At what pressure does Pr2CuS4 (I4/mmm) attain a lattice parameter a of 4.303 Å, to within 0.002 Å? Calculations with PBEsol in VASP 6.6.1 are used to answer this. Within this study, a crystal can be evaluated at 0, 1, 2 and 3 GPa only.

The first run, at 2 GPa, gives 4.317 Å. The result up to this point is too high. Given that pressure usually shortens the lattice parameters, the setting 3 GPa is examined next. It gives 4.303 Å. The target of 4.303 Å is thereby met within the tolerance, and the search stops here.